Using r2SCAN in the unnamed plane-wave code, we calculate the substitution energy of 9 thallium-doped crystals one after the other until one reaches 1.4 eV within 0.1 eV. Previous calculations provide the distance to the site's neighbours of all candidates, and the following table summarizes them.

```
candidate,crystal structure,defect,mean distance to neighbours (Å)
GaInCuAgSe4,I-4,"Tl-doped, cell of 32 atoms",2.70
MgZnCd2TeS3,Pm,"Tl-doped, cell of 32 atoms",2.82
ZnCdSi2As4,I-4,"Tl-doped, cell of 40 atoms",2.72
Zr3AlIn2,P4/mmm,"Tl-doped, cell of 24 atoms",3.06
In3AgP2Se2,P-4m2,"Tl-doped, cell of 32 atoms",2.61
Y2CdS4,spinel,"Tl-doped, cell of 28 atoms",2.70
MgInAg2F7,Imma,"Tl-doped, cell of 44 atoms",2.17
InBiO3,R3c,"Tl-doped, cell of 40 atoms",2.27
CdCuAgSiS4,I-4,"Tl-doped, cell of 32 atoms",2.76
```

The choice of the next candidate follows a trend seen in earlier results for thallium-doped crystals: a larger distance to the site's neighbours mostly comes with a lower substitution energy.

We take Tl-doped InBiO3 first and obtain a substitution energy of 2.8 eV. This result is too high, so we turn to a crystal with a larger distance to the site's neighbours: Tl-doped CdCuAgSiS4, whose distance to the site's neighbours is 2.76 Å. It gives 1.3 eV. Here the result agrees with the target of 1.4 eV, which identifies this crystal as the one sought.